This part of the work searches over share of O replaced by S for WO3 (ReO3 type) until its mean nearest-neighbour distance matches 2.1384 Å to within 0.0200 Å, using LDA calculations in SIESTA 5.4.2. For now, the set of settings we can run is limited to 0, 33.3, 66.7, 83.3 and 100 %.

At 33.3 %, the starting point, the result is 1.9948 Å.

That is too low, and one run doesn't tell us which way to go, so we tried 66.7 % next. It gives 2.0939 Å.

A straight line through the last two runs reaches the target at about 82 %. The nearest setting we can use is 83.3 %, which gives 2.1508 Å.

That is within the tolerance, so the search ends here after three runs.